**Selecting the biaxial strain in the (10-10) plane for a given Fermi velocity in Ru (hcp)**

The question considered here is which biaxial strain in the (10-10) plane brings the Fermi velocity of Ru (hcp) to 7.208 ×10⁵ m/s, to within 0.020 ×10⁵ m/s. It is answered by calculations in PySCF 2.15.1 with PBEsol. Structural relaxation had been carried out beforehand with r2SCAN, and the resulting structures were used without further change. Runs were possible at -1.5, -0.75, 0, +0.75 and +1.5 % only, and the discussion below is confined to these settings.

The search begins at 0 %, where the result is 7.037 ×10⁵ m/s.
Because the value is too low and one run does not show which way to move, a second setting, -0.75 %, is tried. The result there is 7.133 ×10⁵ m/s.
From the last two runs, a linear estimate gives about -1.34 %. Of the available settings, -1.5 % lies closest, and it yields 7.215 ×10⁵ m/s.
This is sufficiently close to the target value of 7.208 ×10⁵ m/s, and the search ends here.